**Searching crystals of space group R-3c for a given volume per atom**

Out of 10 crystals of space group R-3c, we want the one with a volume per atom of 11.9 Å³, give or take 0.3 Å³. Each candidate gets its own AM05 run in VASP 6.6.1. First, the mean atomic mass. We already have it for all of them:

| candidate | mean atomic mass (u) |
|---|---|
| AlCl3 | 33.3 |
| LiBiO3 | 52.8 |
| InBO3 | 34.7 |
| LaGaO3 | 51.3 |
| Al2O3 | 20.4 |
| LiTaO3 | 47.2 |
| AlF3 | 21.0 |
| YAlO3 | 32.8 |
| Zr3C | 71.4 |
| Zr3N | 71.9 |

Earlier results on crystals of space group R-3c tell us something. Mean atomic masses and volumes per atom mostly rise together there. A higher mean atomic mass points to a larger volume per atom. That guides the search.

First candidate: YAlO3. Result: 10.1 Å³.

The value is too low, so we move to a higher mean atomic mass. We take InBO3 (34.7 u) and get 10.6 Å³.

Too low. So next we want a higher mean atomic mass. That's LiTaO3, at 47.2 u. It gives 10.7 Å³.

Below target. Next is LaGaO3, whose mean atomic mass is higher, at 51.3 u. We get 11.7 Å³.

That matches 11.9 Å³. This is the one. It took four runs.